Finding the pressure that gives Cs2O (R-3m) the lattice parameter c we want

Our task is to find the pressure at which Cs2O (R-3m) has a lattice parameter c of 18.288 Å, within 0.090 Å. We shall do this by running PBEsol calculations in Quantum ESPRESSO 7.5. Runs are possible at 0, 1.5, 3 and 4.5 GPa, and at no other settings in between or beyond these.

The first run, at 0 GPa, gives 20.661 Å. At the moment the value is too high. It helps to recall that pressure usually shortens the lattice parameters. Following this, we choose 3 GPa, and the result is 18.538 Å. The last step went the right way but not far enough, so we go further, to 4.5 GPa. This gives 18.321 Å. This lies within the tolerance, so the search is finished after three runs.